Solving for the strain along [001] under uniaxial stress at which Sc2InN3 (I4/mmm) reaches a target transverse speed of sound

Task: find the strain along [001] under uniaxial stress that brings the transverse speed of sound of Sc2InN3 (I4/mmm) to 4.768 km/s. The result may deviate by 0.005 km/s. We compute with PBEsol in Quantum ESPRESSO 7.5. The available settings are -2.4, -1.2, 0, +1.2 and +2.4 %. No others can be used.

At 0 %, the first run yields 4.748 km/s. Too low. A single run cannot show the direction. The next run is at -2.4 %. It yields 4.782 km/s.

A straight line through the last two runs reaches the target at about -1.4 %. The nearest available setting is -1.2 %. It gives 4.768 km/s. This matches the target of 4.768 km/s within the tolerance. The search ends after three runs.